Which of 8 crystals of space group P3m1 has an elastic constant C11 of 181.3 GPa, within 6.0 GPa? To find out, the elastic constant C11 was calculated for one candidate after another with PBE in ABINIT. The following table shows the formation energy of each candidate, which was obtained in earlier calculations.

```
candidate,formation energy (eV/atom)
AlGaInP3,-0.40
Al3P2N,-0.59
Al2PN,-0.68
MgGeN2,-0.38
MgZn2SeS2,-0.97
YScInN3,-1.07
AlGaSbAs,-0.26
ScAl2InN4,-0.98
```

Among crystals of space group P3m1, previous results show that the elastic constant C11 is mostly lower where the formation energy is higher, so the choice was guided by the formation energy.

First, ScAl2InN4 was calculated, and the result is 256.1 GPa. Since the result is too high, I moved to Al2PN, whose formation energy is higher at -0.68 eV/atom, and this gives 182.7 GPa. This meets the target: Al2PN gives 182.7 GPa, after two runs altogether.